Calculations with HSE06 in the unnamed code, one candidate at a time, should find which of 8 crystals that contain nickel has a minimum optical phonon frequency of 157 cm⁻¹ within 4 cm⁻¹. The following table shows the mean atomic mass, known in advance for every candidate.

| candidate | mean atomic mass (u) |
|---|---|
| CoNiO2 (R-3m) | 37.4 |
| Ni5Sn (R32) | 68.7 |
| InNi3 (I4/mmm) | 72.7 |
| NiW (Pmma) | 121.3 |
| In2Ni (P4/mmm) | 96.1 |
| Ni3Ge (Cu3Au type) | 62.2 |
| Al4Ni3Ag (Cmmm) | 49.0 |
| Sr2NiCuSb2 (P-6m2) | 90.2 |

Earlier results for crystals that contain nickel guide the search. In these crystals, the minimum optical phonon frequency is mostly lower when the mean atomic mass is higher. Starting with NiW, we find a minimum optical phonon frequency of 40 cm⁻¹. Too low, so we pick a crystal with a lower mean atomic mass, namely Ni3Ge at 62.2 u. It yields 158 cm⁻¹. This value meets the target of 157 cm⁻¹, so the search has found its crystal.